For Ru (fcc), I need the volume per atom that brings the pressure to -11 GPa, within 1 GPa. The runs use revPBE in VASP. Runs are possible at 13.996, 14.045, 14.556 and 15.116 Å³ only.

Starting point 15.116 Å³. Result: -19 GPa. I need to correct a value that is too low. Given that a smaller volume means a higher pressure, the setting to try is 14.556 Å³. It yields -11 GPa. That meets the target of -11 GPa, and I end the search.